This search covers 13 films with (11-20) faces. The target is an ionisation energy of 5.283 eV, within 0.060 eV, calculated with revPBE+D3(BJ) in VASP 6.6.1 for one candidate at a time. Structural relaxation had been carried out earlier with PBE, not with the method of these calculations.

From earlier calculations, the candidates have the following values of band gap.

```
candidate          crystal structure             film  band gap (eV)
Cd2SeS(11-20)                   P3m1            4.3 Å           2.32
MgZnSeS(11-20)                  P3m1           10.1 Å           2.56
AlBAs2(11-20)                    R3m            7.4 Å           0.74
CaAl2Ge2(11-20)                P-3m1            8.4 Å           0.37
GaIn2SbAs2(11-20)               P3m1            4.4 Å           1.35
Ge3Sn(11-20)                     R3m  8.5 Å, H-capped           0.72
AlInAs2(11-20)                   R3m            4.2 Å           1.81
AlGaInAs3(11-20)                P3m1            8.3 Å           1.22
In2SbP(11-20)                    R3m            8.9 Å           0.91
AlGaCu2O4(11-20)               P-3m1            7.4 Å           0.91
MgCdSeS(11-20)                   R3m            8.4 Å           2.27
Zn2SeS(11-20)                    R3m            7.9 Å           2.22
GaAlAs2(11-20)                   R3m           12.2 Å           1.04
```

Within films with (11-20) faces, earlier data show that crystals with a larger band gap mostly also have a higher ionisation energy. This is used to direct the search.

Starting with MgZnSeS(11-20), the result is 5.956 eV. Since the result is too high, AlInAs2(11-20) is chosen next for its smaller band gap of 1.81 eV. The result is 5.302 eV. This crystal is the one sought, and the search ends here.